The target is a volume per atom of 21.25 Å³ for GaIn6As2P5 (I4mm), within 0.01 Å³. The setting to vary is biaxial strain in the (001) plane. Each run uses r2SCAN in VASP. The settings at which a calculation may be performed are restricted to 0, +0.8, +1.6 and +2.4 %.

The search begins at 0 %. There the value is 21.18 Å³. So far the result was too low. It is known that stretching a crystal usually gives it more volume. That pointed to +1.6 % as the next setting. The run gave 21.25 Å³. The target is met within the tolerance. That ends the search after two runs.